This workflow searches 14 crystals of four elements for one whose minimum direct gap equals 1.6 eV to within 0.2 eV, calculating candidates one after another with r2SCAN+rVV10 in VASP 6.6.1.

For each candidate, the volume per atom is known from previous calculations. The values are as follows.

| candidate | volume per atom (Å³) |
|---|---|
| GeBiSb3Se7 (P3m1) | 26.691 |
| KNaTa2O6 (Amm2) | 12.455 |
| BaSrZr2O6 (Imm2) | 14.306 |
| Sb2TeSeS (R3m) | 27.927 |
| MgCdHgS3 (P3m1) | 24.424 |
| Na2Cu2TeSe (P4mm) | 20.250 |
| Sr2HfTiO6 (P4/mmm) | 12.828 |
| TiSn2Se3S3 (Cm) | 23.713 |
| AgCNO (Cm) | 13.616 |
| HfSn3SeS7 (Pm) | 23.367 |
| WMoSe3S (P3m1) | 20.033 |
| SrSnBr2O2 (P4mm) | 20.502 |
| HfSiGeO6 (P2) | 17.943 |
| LaHfNO2 (Pmma) | 13.908 |

Since, among crystals of four elements, the minimum direct gap has mostly been smaller where the volume per atom is larger, the workflow takes this into account when choosing the next candidate.

The first candidate is KNaTa2O6, whose minimum direct gap comes out as 2.8 eV.

With the last result too high, HfSiGeO6 is chosen next for its larger volume per atom of 17.943 Å³. Its calculation gives 5.0 eV.

Against the rule of thumb, the result for HfSiGeO6 lies further from the target than before, so the volume per atom does not account for everything. The search proceeds. Since the result lies above the target, a crystal with a larger volume per atom is taken next: Sb2TeSeS, at 27.927 Å³, which gives 0.5 eV.

Drawing a straight line through the two most recent results places the target near a volume per atom of 25.486 Å³. The nearest remaining crystal is MgCdHgS3, at 24.424 Å³, which yields 1.1 eV.

A straight line through the last two results puts the target at a volume per atom of about 21.505 Å³. Of the remaining candidates, SrSnBr2O2 comes closest with 20.502 Å³, and it gives 0.2 eV.

The result for SrSnBr2O2 moved away from the target, against the rule of thumb, which shows that volume per atom is not all that matters. The search continues. With the last result too low, WMoSe3S is chosen next for its smaller volume per atom of 20.033 Å³. Its calculation gives 1.5 eV.

This crystal is therefore the one the search was looking for, and the search ends after six runs.